This section looks for a minimum direct gap of 4.042 eV, to within 0.030 eV, among 9 crystals with the antifluorite structure. The minimum direct gap of each candidate is computed separately with G0W0@LDA in ABINIT 10.8.3. Structural relaxation was done separately, with PBEsol, before these calculations. The mean atomic mass of each candidate is already known and is listed below.

| candidate | mean atomic mass (u) |
|---|---|
| Rb2Se | 83 |
| Na2S | 26 |
| Rb2Te | 100 |
| K2S | 37 |
| Na2O | 21 |
| Na2Te | 58 |
| Li2Te | 47 |
| Rb2S | 68 |
| K2Te | 69 |

The choice is guided by earlier results for crystals with the antifluorite structure, in which a higher mean atomic mass mostly coincides with a smaller minimum direct gap.

We start with Li2Te, which gives 4.552 eV.

The result exceeds the target. The next candidate therefore has a higher mean atomic mass: Rb2Se (83 u), which gives 3.551 eV.

A linear estimate from the last two results places the target near a mean atomic mass of 65 u. The closest remaining candidate is Rb2S, at 68 u, with 4.031 eV.

With a result inside the tolerance, this is the crystal sought, found after three runs.